For TaW (Cmmm), we want a density of states near the Fermi level of 0.677 states/eV per atom (within 0.004 states/eV per atom) and ask which biaxial strain in the (100) plane gives it. Calculations with PBE in FLEUR were used to find out. The geometries were relaxed first, using PBEsol, and then kept fixed for these calculations. Only the settings -3.6, -2.4, -1.2 and 0 % were possible for the runs.

The first run, at 0 %, gives 0.711 states/eV per atom. The value from the first run, at the extreme setting, was too high. With only one direction left to go, we moved on to -1.2 %. This run gave 0.678 states/eV per atom. That lies within the tolerance of the target, so no more runs are needed.